## Finding a crystal with a set ionisation energy among films that contain aluminium

This brief looks among 11 films that contain aluminium for one with an ionisation energy of 5.37 eV, with a tolerance of 0.05 eV. Runs use rev-vdW-DF2 in CP2K 2026.2, one candidate at a time. Structures had been relaxed with PBE prior to these runs. The table below lists the band gap of every candidate, taken from earlier calculations.

```
candidate           crystal structure    film  band gap (eV)
Al2GaSbAs2(11-20)                P3m1   8.4 Å            1.0
Al2Ga2Sb3As(11-20)                R3m  10.8 Å            0.6
AlBPN(11-20)                     P3m1   7.9 Å            1.8
VAlC2(11-20)                     P3m1   6.8 Å            0.3
AlBN2(11-20)                      R3m   5.7 Å            2.4
Al2O3(100)                       C2/m  17.4 Å            4.3
AlInAsP(11-20)                   P3m1   4.1 Å            1.9
Al2In3Sb3As2(100)                Imm2   8.9 Å            0.7
ScAl2InN4(11-20)                 R-3m   6.2 Å            0.2
Al2InP3(100)                   Cmc2_1   6.0 Å            1.3
AlIn2AsP2(010)                   Imm2  12.4 Å            1.1
```

Within films that contain aluminium, earlier results link a larger band gap to a higher ionisation energy in most cases. I let this steer the search.

1. Starting with Al2In3Sb3As2(100), I obtain 4.75 eV.
2. Since the value falls short, I move to a larger band gap and choose AlBPN(11-20) (1.8 eV). The result is 5.48 eV.
3. That is too high, so I turn to a crystal with a smaller band gap: Al2InP3(100), at 1.3 eV. It gives 5.89 eV.
4. Contrary to the rule of thumb, the result for Al2InP3(100) drifted away from the target. The band gap is not the only factor. Since the value is above the target, the search moves to a smaller band gap. Al2GaSbAs2(11-20), at 1.0 eV, yields 5.16 eV.
5. From a straight line through the two latest results, the target lies near a band gap of 1.1 eV. AlIn2AsP2(010), with 1.1 eV, is closest and gives 5.34 eV.

This crystal fits the requirement. Search complete.